One candidate at a time, PBEsol calculations in Quantum ESPRESSO 7.5 give the band gap of 8 crystals of space group C2/m, until one reaches 4.89 eV within 0.20 eV. From earlier calculations, the candidates have the following formation energies.

| candidate | formation energy (eV/atom) |
|---|---|
| GaCuSiO4 | -1.73 |
| Al4Pt3 | -0.73 |
| Mg3CdH2F6 | -2.43 |
| RhRu2 | 0.00 |
| CoPt | -0.06 |
| Rb2TeSe4 | -0.62 |
| LaYSi2O7 | -3.29 |
| Ca2Mn3O8 | -2.29 |

Among crystals of space group C2/m, a higher formation energy has mostly gone with a smaller band gap in earlier results. The search uses this as a guide.

The band gap of CoPt, the first candidate, comes out as 0.00 eV.

To raise the result, LaYSi2O7 is chosen for its lower formation energy of -3.29 eV/atom. It gives 4.71 eV.

The result is within tolerance, and the search ends with this crystal after two runs.